To find the biaxial strain in the (010) plane at which Ag3Sn (Pmmn) has a density of 9.375 g/cm³, within 0.007 g/cm³, a series of CHGNet 0.3.0 calculations was run in the chgnet package. Only the settings 0, +0.8, +1.6 and +2.4 % were available for the runs.

We start at 0 %, where the calculation yields 9.416 g/cm³. At this point the result is too high. It is known that stretching a crystal usually lowers its density. This points the search toward +0.8 %, where the value is 9.372 g/cm³. Since this falls within the tolerance, the search is finished. An interpolation between the calculated points places the exact value of 9.375 g/cm³ at about +0.745 %.